We seek, among 12 crystals of three elements, one whose maximum zone-centre phonon frequency without LO shift is 652.7 cm⁻¹ within 20.0 cm⁻¹, calculating the maximum zone-centre phonon frequency without LO shift of one candidate at a time with SevenNet-0 in SevenNet 0.13.0. The mean nearest-neighbour distance of each candidate is known from earlier calculations:

| candidate | structure | mean nearest-neighbour distance (Å) |
|---|---|---|
| KBiO2 | R-3m | 2.5438 |
| WMoSi4 | P2 | 2.5501 |
| Ge2SeS | R-3m | 2.7693 |
| FeHgPt2 | P4/mmm | 2.6758 |
| In8Cu5Au3 | P-3m1 | 2.6691 |
| TaNb5N6 | P-6m2 | 2.2176 |
| Fe2Sb2O7 | C2/m | 1.9530 |
| GeSnO3 | Amm2 | 1.9791 |
| MgAuSn | P6_3mc | 2.8017 |
| Zr6Ga2Pt | P-62m | 2.8326 |
| SrCeO3 | P3m1 | 2.3060 |
| RbLuSe2 | R-3m | 2.9979 |

In earlier results for crystals of three elements, the maximum zone-centre phonon frequency without LO shift is mostly lower where the mean nearest-neighbour distance is larger. This is used to select among the candidates.

For TaNb5N6, the first candidate, the maximum zone-centre phonon frequency without LO shift is 556.6 cm⁻¹.

Too low, so a crystal with a smaller mean nearest-neighbour distance is next: GeSnO3, with mean nearest-neighbour distance 1.9791 Å. It gives 657.5 cm⁻¹.

This crystal is the one sought, and the search ends.